**Picking a candidate from crystals that contain oxygen with a given density**

The question is which of 11 crystals that contain oxygen has a density of 8.0 g/cm³, within 0.3 g/cm³. The density is calculated with SCAN in VASP 6.6.1, one candidate at a time.

For each candidate the mean atomic mass is already available:

\begin{tabular}{lrr}
\hline
candidate & structure & mean atomic mass (u) \\
\hline
ZrHf2TiO8 & I-4 & 52 \\
CaTiO3 & cubic perovskite & 27 \\
Au6SbAsO8 & P23 & 94 \\
LaLuO3 & P3m1 & 72 \\
ScAlO3 & I4/mcm & 24 \\
LaTiAl2O6 & P-3m1 & 34 \\
KCu4O3 & P4/mmm & 43 \\
Ba2CaWO6 & I4/m & 59 \\
CoPtO2 & R-3m & 72 \\
ZrAl2PbO6 & R32 & 45 \\
LiSbO3 & R-3 & 35 \\
\hline
\end{tabular}

What helps in picking candidates is that, for crystals that contain oxygen, earlier results mostly pair a higher mean atomic mass with a higher density.

Starting with CoPtO2, the result is 11.7 g/cm³.

We are above the target, so I chose KCu4O3, which has a lower mean atomic mass (43 u). The calculation gives 5.3 g/cm³.

Fitting a straight line to the last two results gives a mean atomic mass of about 55 u. The remaining candidate closest to that is ZrHf2TiO8 (52 u), and it comes out at 8.0 g/cm³.

So this crystal is the one, found after three runs.